For Ta2NbN3 (P-6), the biaxial strain in the (0001) plane is adjusted until the calculated volume per atom lies within 0.030 Å³ of 10.962 Å³. All runs use PBE in VASP 6.6.1. Calculations are available only at the following settings: -3.6, -2.4, -1.2 and 0 %.

Run 1: at -2.4 %, result 11.150 Å³. The current result is too high, and stretching a crystal usually gives it more volume. The search therefore moves to -3.6 %. Result: 10.955 Å³.

The deviation from 10.962 Å³ is within the tolerance. The search is complete after two runs. Exact 10.962 Å³: about -3.56 %, by interpolation between runs.